Finding the share of As replaced by P that gives InAs (zinc blende) a chosen volume per atom

The target is a volume per atom of 26.874 Å³ for InAs (zinc blende), within 0.080 Å³, and the variable to adjust is the share of As replaced by P. Each run was a calculation with GFN1-xTB in tblite 0.8.0. It should be said that runs could only be carried out at 0, 25, 50, 75 and 100 %, and no intermediate settings were considered.

The first run, at 100 %, gives 26.671 Å³.
The first run used the setting at one end of the available range, and the value it gave was too low. This meant that only the settings on one side of it were left to try, so the next run used 50 %, which gave 27.259 Å³.
A straight line through the last two runs reaches the target at about 83 %. The nearest available setting is 75 %, which gives 26.919 Å³.
As this falls within the tolerance, no further runs were needed.